We look among 13 crystals that contain rhodium for one with a density of states near the Fermi level of 1.164 states/eV per atom, to within 0.040 states/eV per atom. Each candidate is calculated separately with r2SCAN in VASP. Keep in mind that the geometries come from an earlier relaxation with PBE.

The mean atomic mass is already known for every candidate and is listed below.

```
candidate          mean atomic mass (u)
Cd2RhW (Heusler)                 127.89
Al3CuPtRh3 (P4mm)                 81.04
Al3Rh2Ir (Cmmm)                   79.83
Co2Rh (CdI2 type)                 73.59
NiRhRu (P3m1)                     87.56
Ni2Rh (CdI2 type)                 73.43
CoRh (P3m1)                       80.92
CoRh (WC type)                    80.92
AlNiRhIr (R3m)                    95.20
TaNbRhRu5 (Pmm2)                 110.26
Al3Rh (P4/mmm)                    45.96
AlAgRhRu (F-43m)                  84.71
Rh2Ir (CdI2 type)                132.68
```

We rely on a trend seen earlier for crystals that contain rhodium: where the mean atomic mass is higher, the density of states near the Fermi level is mostly higher as well. This helps decide which candidate comes next. We start with CoRh (WC type). It gives 0.817 states/eV per atom. The result falls short, so we pick NiRhRu, with a higher mean atomic mass of 87.56 u. Its result is 1.240 states/eV per atom. According to a straight line through the two most recent results, the target corresponds to a mean atomic mass of about 86.37 u. The candidate closest to this value is AlAgRhRu, with 84.71 u, and it produces 1.138 states/eV per atom. This is close enough to the target, and the search among the candidates ends here after three runs.